Matching a wanted effective electron mass with one of the crystals of three elements

To find which of 14 crystals of three elements has an effective electron mass of 0.607 mₑ, within 0.020 mₑ, we run PBEsol calculations in FLEUR MaX-R8.1 on one candidate at a time. The structures themselves were relaxed with PBE, not with the method used for the values.

Each candidate's band gap is known from earlier calculations and is shown below.

```
candidate         structure  band gap (eV)
Cu2GeO2                C2/c           1.12
YAlO3      cubic perovskite           2.78
MgZnSe2                Cmmm           1.65
YAlO3                   R32           4.02
Sc3GaN4                R-3m           0.47
HfPbO3     cubic perovskite           2.32
GeSnO3                 Amm2           0.93
NaAgTe               P4/nmm           0.33
Si3PbC4                P3m1           0.43
SrPbF4                 R-3m           4.53
AlIn3O6                  Cm           0.88
Sc4In3N7               C2/m           1.37
SrCdF4               P4/mmm           3.77
Zn2CdTe3               P3m1           0.61
```

Earlier results for crystals of three elements show that those with a larger band gap mostly have a larger effective electron mass. We use this to guide the choice.

1. First comes YAlO3 (cubic perovskite): 0.455 mₑ.
2. That is too low, so the next crystal should have a larger band gap: YAlO3 (R32), with 4.02 eV. It gives 0.459 mₑ.
3. The result is below the target, so we move to a larger band gap. The crystal SrPbF4, at 4.53 eV, gives 0.607 mₑ.

That matches 0.607 mₑ closely enough, and we have found our crystal.